The strain along [100] under uniaxial stress is sought at which the mean nearest-neighbour distance of Cd2Ge2AsP3 (C2) comes to 2.3887 Å, within 0.0007 Å. The mean nearest-neighbour distance is calculated with SG4 in VASP. Restriction: the setting is limited to -2, -1, 0, +1 and +2 %.

At 0 %, the first run gives 2.3922 Å. It is known that stretching a crystal usually moves its atoms apart. With the value too high, the search moves to -1 %, which gives 2.3884 Å. The result lies within the tolerance around the target 2.3887 Å. The search stops after two runs.